At which biaxial strain in the (001) plane does the volume per atom of LuBi2ClO4 (P4/mmm) come to 17.13 Å³, within 0.02 Å³? We answered this with PBE calculations in CP2K. Only -1.5, -1, -0.5 and 0 % are available as settings for the runs.

Starting at -1.5 %, we obtain 16.90 Å³.

The current result is too low. Because stretching a crystal usually gives it more volume, the search moved to -0.5 %, which gave 17.13 Å³.

This meets the target within the tolerance. The search required two runs.